### Data on TaV2 (cubic Laves): pressure and the resulting lattice parameter a

The question is which pressure gives TaV2 (cubic Laves) a lattice parameter a of 7.007 Å, within 0.003 Å. It is answered by calculations with PBEsol, carried out in the unnamed code. Calculations are available only at the following settings: 0, 2, 4 and 6 GPa.

Starting at 0 GPa, the result is 7.051 Å. It is known that pressure usually shortens the lattice parameters. With the current value too high, the next run therefore uses 2 GPa and returns 7.029 Å. Drawing a straight line through the last two results gives about 4.0 GPa for the target. The run is made at 4 GPa, the nearest available setting, and yields 7.008 Å. That is close enough to 7.007 Å, and no further runs are made. In total three runs were needed.